# Adjusting the share of S replaced by Te to reach a set band gap in CaS (rock salt)

At which share of S replaced by Te does the band gap of CaS (rock salt) come to 2.83 eV, within 0.04 eV? This was determined from SCAN calculations performed in VASP. Runs are available at 0, 25, 50, 75 and 100 % and at no other settings.

An initial calculation at 25 % returned 2.49 eV. The result lies below the target. To establish the trend, a second point was calculated at 50 %, giving 2.19 eV.

This moved away from the target. We therefore turned to the opposite side and calculated at 0 %, obtaining 2.81 eV. The result is within the tolerance, and no further runs were needed. In total the search took three runs.

A complete record of these runs, given in the order in which they were performed, appears in the table below.

| share replaced (%) | band gap (eV) |
|---|---|
| 25 | 2.49 |
| 50 | 2.19 |
| 0 | 2.81 |